The share of S replaced by Te at which the mean nearest-neighbour distance of InS (Pnnm) reaches 2.5658 Å, within 0.0200 Å, was determined by calculations with PBEsol in VASP 6.6.1. Only 0, 25, 50, 75 and 100 % are available as settings for these runs.

A value of 2.7621 Å was obtained from the first run, at 75 %.

Too high a value was obtained, and one run does not show which way to go. A second run at 100 % gave 2.9184 Å.

From a straight line through the last two runs, the target is expected at about 44 %. The closest available setting is 50 %, and it gave 2.6289 Å.

Going further in the same direction, a run at 0 % was made, giving 2.5166 Å.

A straight line through the last two runs reaches the target at about 22 %. The nearest available setting, 25 %, was run next and gave 2.5739 Å.

This agrees with the target of 2.5658 Å within the tolerance. In total, five runs were made.